**Screening crystals that contain nickel for a target formation energy**

Which of 9 crystals that contain nickel has a formation energy of 0.8258 eV/atom, within 0.0200 eV/atom? The formation energy is calculated for one candidate at a time, with LDA in SIESTA. We start from known values of the mean nearest-neighbour distance. Earlier calculations give them for all candidates, as listed below.

```
candidate	mean nearest-neighbour distance (Å)
CoNi2Cu3Sn2 (Pm)	2.529
Co2NiSi6 (P-3m1)	2.273
NiW2 (fluorite)	2.454
Ni3S4 (Fd-3m)	2.166
Ni3PtSi3Ge (Pm)	2.305
Ni3IrSi2Ge2 (Pm)	2.307
NiTe (R-3m)	2.437
NiPdSi2 (P2_1)	2.389
Mn6NiIr (P4/mmm)	2.426
```

We choose candidates using a trend in earlier results for crystals that contain nickel. In these, the formation energy is mostly higher when the mean nearest-neighbour distance is larger.

Ni3PtSi3Ge is the first candidate. It gives -0.5459 eV/atom. The value falls short of the target. NiW2, whose mean nearest-neighbour distance is larger at 2.454 Å, is calculated next. It gives 0.8127 eV/atom. The value fits the target within the tolerance. The search ends after two runs.